**Searching among crystals of space group P6_3/m for a crystal with a chosen density**

Which of 11 crystals of space group P6_3/m has a density of 3.226 g/cm³, to within 0.200 g/cm³? The density is calculated for one candidate after another with PBE in VASP. For all candidates the mean atomic mass is known in advance, as the table shows.

```
candidate  mean atomic mass (u)
Si3N4                        20
Ca3TlRh                      86
AlN                          20
Be3Te4                       77
Ge3P4                        49
Ba3AlN3                      69
Nb3C                         73
Zr3AlN3                      49
Na3AlO3                      21
Si3P4                        30
B3C2                         11
```

For crystals of space group P6_3/m, earlier results indicate that density is mostly higher where mean atomic mass is higher. The search uses this to pick candidates. A first calculation on Ba3AlN3 yields 4.677 g/cm³. Too high. Next is Ge3P4, whose mean atomic mass of 49 u is lower, with a result of 3.361 g/cm³. That matches 3.226 g/cm³ closely enough, so the search stops after two runs.